# Target linear thermal expansion coefficient at 300 K: candidates among crystals that contain phosphorus

Using VASP with PBEsol, we calculate the linear thermal expansion coefficient at 300 K of 10 crystals that contain phosphorus one by one until one comes to 2.9 ×10⁻⁶/K, within 0.4 ×10⁻⁶/K.

The table lists the Debye temperature for each candidate, taken from earlier calculations.

```
candidate  structure  elastic Debye temperature (K)
SrCaCd4P4       C2/m                         314.22
CaCd2P2        P-3m1                         326.51
BaPd2P2       I4/mmm                         331.91
AlB2P3          Imm2                         787.84
AlGa3P4        P-43m                         450.55
MoP             Pnma                         561.03
La2PS         P4/mmm                         330.35
Ga2InP3         Imm2                         376.69
Ga4AsP3        P-4m2                         404.04
Al2InAs2P      I-4m2                         341.66
```

Candidates are chosen using a trend seen in earlier results for crystals that contain phosphorus. Those with a higher Debye temperature mostly show a smaller linear thermal expansion coefficient at 300 K. We begin with Al2InAs2P, which gives 4.0 ×10⁻⁶/K. To bring the value down, the next candidate has a higher Debye temperature. This is Ga2InP3 at 376.69 K, giving 4.9 ×10⁻⁶/K. With Ga2InP3, the result moved away from the target despite its Debye temperature. The Debye temperature is therefore not all that counts, and we continue. To bring the value down, the next candidate has a higher Debye temperature. This is AlGa3P4 at 450.55 K, giving 4.4 ×10⁻⁶/K. Since the value is above the target, we turn to MoP, with a higher Debye temperature of 561.03 K. It returns 6.4 ×10⁻⁶/K. Against the rule of thumb, MoP took the value further from the target. The Debye temperature alone does not decide the outcome, and we go on. Since the value is above the target, we turn to AlB2P3, with a higher Debye temperature of 787.84 K. It returns 3.1 ×10⁻⁶/K. With this, the crystal that was looked for is found.